Our goal was a volume per atom of 13.60 Å³, within 0.02 Å³, for RuGe (CsCl type). The question was which strain along [001] under uniaxial stress gave this, and we found out by calculation with PBEsol in GPAW. We restricted ourselves to -2.4, -1.2, 0, +1.2 and +2.4 %, because no calculations could be carried out at any other setting.

The first run, at −1.2 %, gave 13.40 Å³. At this point the value was too low. We knew that stretching a crystal usually gives it more volume, so we chose 0 % as the next setting, on the side that this pointed to. It gave 13.48 Å³.

We had moved the right way but not far enough. The next run, further on at +1.2 %, gave 13.56 Å³. The last step went the right way but not far enough. We moved further, to +2.4 %, and got 13.65 Å³. No available setting gave a value within the tolerance. The target of 13.60 Å³ was between the results for +1.2 % and +2.4 %, and since these two were neighbours, there was nothing left to test between them. We recorded +1.2 % as the closest, with 13.56 Å³, and noted that a straight line between the two results crossed the target at about +1.7 %.